Search over share of In replaced by Sc for a target lattice parameter a of GaIn3O6 (R3)

I wanted to know at which share of In replaced by Sc the lattice parameter a of GaIn3O6 (R3) reaches 5.23 Å, within 0.01 Å. I answered this with calculations using PBEsol in ABINIT 10.8.3. My runs can be set up at 0, 33.3, 66.7 and 100 % and nowhere else.

At 33.3 %, the first run gives 5.33 Å. Too high, but from one run alone I could not tell which way to move. A second run at 100 % gives 5.23 Å. The result meets the target of 5.23 Å within the tolerance, so the search ends after two runs.